# Determination of the strain along [111] under uniaxial stress at which Si3N4 (I-43d) attains a specified volume per atom

The aim is to find the strain along [111] under uniaxial stress at which Si3N4 (I-43d) has a volume per atom of 9.743 Å³, to within 0.020 Å³. Calculations were performed with MACE-MPA-0 using MACE. Calculations are available only at the following settings: -2.4, -1.2, 0, +1.2 and +2.4 %.

The first run, at +1.2 %, gives 9.826 Å³.
As stretching a crystal usually gives it more volume, and the value obtained so far was too high, the search continued with 0 %. The result was 9.750 Å³.
The search therefore ends, having required two runs in total.